Which biaxial strain in the (001) plane gives In2Ge2O7 (Fd-3m) a density of 6.600 g/cm³? We accept any result within 0.020 g/cm³. To find out, we run PBEsol calculations in VASP 6.6.1. Only the following settings can be chosen for a run: 0, +1.2, +2.4 and +3.6 %.

We begin at +1.2 %. The first run gives 6.832 g/cm³.

The current value is too high. Here the physics helps, since stretching a crystal usually lowers its density. The next setting is therefore +3.6 %. It gives 6.611 g/cm³. This is within the tolerance. So the search stops here.